Which of the crystals that contain indium comes closest to a target mean nearest-neighbour distance?

Problem: among 14 crystals that contain indium, find one with a mean nearest-neighbour distance within 0.0300 Å of 2.7765 Å. Method: PET-MAD-S 1.6, in UPET, calculating one candidate after another. We already know the mean atomic mass of all candidates:

```
candidate,structure,mean atomic mass (u)
In2Hg,I4/mmm,143.4
Al2GaInSb4,P3m1,90.7
Al2In2Se5S,C2,71.1
ZnIn4CdSe8,C2,90.6
Al2InN3,P3m1,35.1
AlInAs2,P3m1,72.9
In3AsN2,P3m1,74.6
Al2In,Cmcm,56.3
InAg2Au,P-3m1,131.9
Al2GaInP4,P3m1,45.3
AlIn2As2P,Pm,72.9
InBAsP,P-4m2,57.9
In2Ag7Au2Sn,Amm2,124.8
Ti3In3Ir2,P-62m,109.1
```

For crystals that contain indium, earlier results suggest that the mean nearest-neighbour distance tends to be larger when the mean atomic mass is higher. We let this guide the search.

We start with ZnIn4CdSe8. The calculation gives 2.5491 Å.

This is too low, so we turn to a crystal with a higher mean atomic mass: In2Ag7Au2Sn, with 124.8 u. It gives 2.9110 Å.

Drawing a straight line through the last two points, we expect the target near a mean atomic mass of 112.1 u. The closest remaining candidate is Ti3In3Ir2, at 109.1 u, which yields 2.7639 Å.

That matches the target of 2.7765 Å, and the search is complete.